Finding the biaxial strain in the (0001) plane that gives GaN (wurtzite) the wanted electronic permittivity

We want to find the biaxial strain in the (0001) plane at which GaN (wurtzite) has an electronic permittivity of 5.786, within 0.010. The runs are done with PBEsol in VASP. Keep in mind that calculations are available only at -1.5, -0.75, 0, +0.75 and +1.5 %, so the answer has to be one of these settings.

We start at 0 % and obtain 5.839.
This is too high, and one run does not tell us which way to go. A second run at -0.75 % gives 5.787.
The target is met within the tolerance, and the search is complete.